Dependence of the density of CdSiTe2Se (R3m) on biaxial strain in the (0001) plane

A search was made for the biaxial strain in the (0001) plane that brought the density of CdSiTe2Se (R3m) to 5.847 g/cm³, within 0.020 g/cm³, using calculations with rVV10 in the unnamed code. No settings other than -3.6, -2.4, -1.2 and 0 % could be used for the runs.

At 0 %, the initial calculation yielded 5.800 g/cm³. The current value was too low, and because stretching a crystal usually lowers its density, the search turned to the side this implied. At -1.2 % the result was 5.883 g/cm³. The search therefore found no suitable setting. Of the two neighbouring settings -1.2 % and 0 %, whose results lay on either side of the target of 5.847 g/cm³, -1.2 % was closer, with 5.883 g/cm³. Linear interpolation gave an estimate of about -0.7 %.